Which biaxial strain in the (100) plane brings the density of YNbO4 (I-4m2) to 4.31 g/cm³, within 0.01 g/cm³? Calculations with MACE-MPA-0, done in MACE 0.3.16, settle this. Only the settings -1.2, 0, +1.2 and +2.4 % can be computed.

Run 1 is at 0 %. It gives 4.43 g/cm³.

The value so far is too high. Since stretching a crystal usually lowers its density, the next setting is +1.2 %. It gives 4.37 g/cm³.

A linear estimate from the last two runs gives about +2.4 %. The run is made at +2.4 %, the nearest setting. Result: 4.31 g/cm³.

This lies within the tolerance. The search is complete after three runs.